The question is which of 12 films that contain zirconium reaches a density of states near the Fermi level of 0.59 states/eV per atom, with a tolerance of 0.03 states/eV per atom. Candidates are calculated individually with PBEsol in VASP 6.6.1. Earlier calculations provide the mean nearest-neighbour distance of all candidates. They are collected in the table below.

```
candidate,crystal structure,film,mean nearest-neighbour distance (Å)
Zr2GaBi(010),Amm2,3.9 Å,2.78
ZrHfN2(001),I4_1/amd,6.8 Å,2.19
ZrTiSi2(010),P2_1/m,7.4 Å,2.49
ZrFe2Si2(100),I4/mmm,7.6 Å,2.34
ZrV2N3(10-10),P-3m1,5.2 Å,1.90
Zr3AsN2(10-10),–,"8 Å, As at the surface",2.34
LuZrHf2(11-20),P-6m2,9.7 Å,3.03
Sc2Zr3(11-20),–,"8 Å, Sc at the surface",3.01
ZrVWC2(11-20),R3m,7.7 Å,2.05
ZrTiN(100),Pmn2_1,6.3 Å,2.03
ZrNb(001),P2_1/m,5.7 Å,2.73
Y2ZrB6(11-20),–,"10 Å, Zr at the surface",2.04
```

For films that contain zirconium, earlier results link a larger mean nearest-neighbour distance with a higher density of states near the Fermi level in most cases. Candidates are picked on that basis. LuZrHf2(11-20) is calculated first and gives 1.10 states/eV per atom. To bring the value down, ZrTiSi2(010) is calculated next, with a smaller mean nearest-neighbour distance of 2.49 Å. It yields 0.59 states/eV per atom. The calculation for ZrTiSi2(010) gives 0.59 states/eV per atom, which meets the target of 0.59 states/eV per atom after two runs.